**A target surface energy among films that contain manganese**

The question: which of 9 films that contain manganese has a surface energy of 0.4 J/m², within 0.1 J/m²? The surface energy is calculated with PBEsol in GPAW 26.7.0, one candidate at a time.

Previous calculations already give one property for each candidate. That property is the mean nearest-neighbour distance. The table shows it.

```json
[
  {"candidate": "MnFeB2(010)", "crystal structure": "Pmc2_1", "film": "8.1 Å", "mean nearest-neighbour distance (Å)": 1.922},
  {"candidate": "VMnSi2(100)", "crystal structure": "P2_1", "film": "4.6 Å", "mean nearest-neighbour distance (Å)": 2.222},
  {"candidate": "MnAlGe(100)", "crystal structure": "P4/nmm", "film": "3.8 Å", "mean nearest-neighbour distance (Å)": 2.492},
  {"candidate": "CsMnP(100)", "crystal structure": "P4/nmm", "film": "5.7 Å", "mean nearest-neighbour distance (Å)": 2.624},
  {"candidate": "V2MnCo(110)", "crystal structure": "P4/mmm", "film": "4.0 Å", "mean nearest-neighbour distance (Å)": 2.310},
  {"candidate": "MnP(001)", "crystal structure": "Pnma", "film": "5.8 Å", "mean nearest-neighbour distance (Å)": 2.260},
  {"candidate": "Mn2AlW(110)", "crystal structure": "Heusler", "film": "6.2 Å", "mean nearest-neighbour distance (Å)": 2.493},
  {"candidate": "MnHgTe2(11-20)", "crystal structure": "R3m", "film": "6.8 Å", "mean nearest-neighbour distance (Å)": 2.679},
  {"candidate": "LiMnAs(100)", "crystal structure": "P4/nmm", "film": "5.7 Å", "mean nearest-neighbour distance (Å)": 2.414}
]
```

Among films that contain manganese, a larger mean nearest-neighbour distance mostly goes with a lower surface energy. Earlier results show this. It guides which candidate to try next.

Starting with CsMnP(100), we obtain 0.6 J/m².

The result is too high. MnHgTe2(11-20) has a larger mean nearest-neighbour distance, namely 2.679 Å. It comes out at 0.3 J/m².

This is the crystal we were looking for. Its result matches the target, 0.4 J/m².